Calculations with PET-MAD-S 1.6 in UPET 0.3.1 are run on 9 tin-doped crystals, one after the other, until one has a substitution energy of 1.1 eV within 0.1 eV. For each candidate, the distance to the site's neighbours from earlier calculations is shown in the table.

```
candidate   crystal structure                      defect  mean distance to neighbours (Å)
Al3GaBiSb3               Pmm2  Sn-doped, cell of 32 atoms                           2.8434
Al2Pt            antifluorite  Sn-doped, cell of 24 atoms                           2.6386
Sc3In2N5                 C2/m  Sn-doped, cell of 30 atoms                           2.2314
GaN               zinc blende  Sn-doped, cell of 32 atoms                           2.0507
Al3Ga2P5                 Imm2  Sn-doped, cell of 30 atoms                           2.5032
Al4Ga2As5P                 Cm  Sn-doped, cell of 36 atoms                           2.5748
SiGe2Pb                   R3m  Sn-doped, cell of 28 atoms                           2.6169
Al2SbAs                 P-4m2  Sn-doped, cell of 32 atoms                           2.6410
ThRu2Ge2               I4/mmm  Sn-doped, cell of 25 atoms                           2.6119
```

Earlier results for tin-doped crystals show that those with a larger distance to the site's neighbours mostly have a lower substitution energy. This guides the choice.

A first calculation on Sn-doped SiGe2Pb gives −0.6 eV. This is too low. A crystal with a smaller distance to the site's neighbours is next: Sn-doped Sc3In2N5, with 2.2314 Å. It gives 4.9 eV. Drawing a straight line through the last two results gives a distance to the site's neighbours near 2.4977 Å. Next is Sn-doped Al3Ga2P5, with 2.5032 Å. It gives 1.1 eV. This crystal is the one that was looked for.